The question addressed here is which number of layers gives MgCl2 (R-3m) a minimum direct gap of 6.61 eV, to within 0.02 eV. Runs are carried out with r2SCAN+D4 in VASP 6.6.1. Each structure had already been relaxed with PBE+D3(BJ), and these calculations were performed on the resulting geometries. The available runs are restricted to 1, 2, 3 and 4 layers.

Starting at 2 layers yields 6.86 eV.

That is too high, but which way to go is not yet known from one run. A trial at 3 layers gives 6.70 eV.

The step helped but fell short, and so 4 layers, beyond it, is tried next. It gives 6.60 eV.

The target is reached to within tolerance, and the search ends.

The table below gives each of the runs described above, in the order in which they were completed.

| layers | minimum direct gap (eV) |
|---|---|
| 2 | 6.86 |
| 3 | 6.70 |
| 4 | 6.60 |